Locating the strain along [010] under uniaxial stress at which MnCoSO (Cm) attains a given transverse strain

The aim here is to find the strain along [010] under uniaxial stress for which MnCoSO (Cm) has a transverse strain of 0.236 %, within 0.050 %, using PBE calculations in VASP 6.6.1. Runs are limited to -2, -1, +1 and +2 %, and no intermediate settings are available.

The initial calculation at -2 % yields 0.514 %. So far the value is too high. It is known that a crystal that is stretched in one direction usually shrinks across it. The search therefore moves to -1 %, which gives 0.265 %. This lies within the tolerance, and the search is complete after two runs in total.